## Selecting one of the crystals that contain gallium by its minimum optical phonon frequency

Among 10 crystals that contain gallium, we seek one whose minimum optical phonon frequency is 74.5 cm⁻¹, to within 3.0 cm⁻¹. Each candidate is calculated in turn with PBEsol, using the unnamed code. The volume per atom of each candidate is known from earlier calculations and is listed in the following table.

```
candidate    structure  volume per atom (Å³)
LaGaAu        P6_3/mmc                  22.8
GaAlAs2          P-4m2                  22.8
Ga2In2Bi3As       Pmm2                  32.2
GaIn2SbAs2        P3m1                  28.5
Ba2GaOsO6        Fm-3m                  12.6
GaIn2N3           Imm2                  14.0
Ga2In2SbP3          Cm                  24.6
MgGa3Ni4          R-3m                  12.2
AlGaIn2P4        P-4m2                  22.7
Ga2InP3           C222                  21.8
```

The choice is guided by a tendency seen in earlier results for crystals that contain gallium: a larger volume per atom mostly goes with a lower minimum optical phonon frequency.

The first candidate is Ga2In2Bi3As. Its minimum optical phonon frequency comes out as 21.7 cm⁻¹.

Too low a value calls for a smaller volume per atom. The next candidate is Ga2InP3, at 21.8 Å³, and it yields 72.5 cm⁻¹.

This crystal is therefore the one sought, and the search ends here.